# Setting the density of ZnHgSeS (P3m1) by varying the biaxial strain in the (0001) plane

We search for the biaxial strain in the (0001) plane that sets the density of ZnHgSeS (P3m1) to 6.49 g/cm³ within 0.01 g/cm³. Each run uses PBEsol in the unnamed code. Calculations are available only at -0.8, 0, +0.8 and +1.6 %.

At 0 %, the first calculation yields 6.58 g/cm³.

The current result is too high. It is known that stretching a crystal usually lowers its density. This points to +1.6 %, which yields 6.45 g/cm³.

A linear estimate places the target near +1.11 %. The closest available setting is +0.8 %. The run gives 6.52 g/cm³.

The closest result, 6.52 g/cm³, comes from +0.8 %. It still lies outside the tolerance. The target of 6.49 g/cm³ lies between the results of the neighbouring settings +0.8 % and +1.6 %. A linear interpolation between them gives about +1.14 %. No setting therefore satisfies the target.